## Using shear strain between [110] and [001] to steer YZr4O10 (I4/m) toward a chosen mean nearest-neighbour distance

At which shear strain between [110] and [001] does the mean nearest-neighbour distance of YZr4O10 (I4/m) reach 2.1850 Å, within 0.0008 Å? We answer this with PBEsol calculations in VASP. Only the settings 0, +1.5, +3 and +4.5 % are available, so the search is limited to these values.

At 0 %, the first result is 2.1945 Å.

The value from the first run, made at the extreme setting, is too high. With only one direction left, we take +3 % next. The result is 2.1851 Å.

The result matches the target within the tolerance, so we stop here.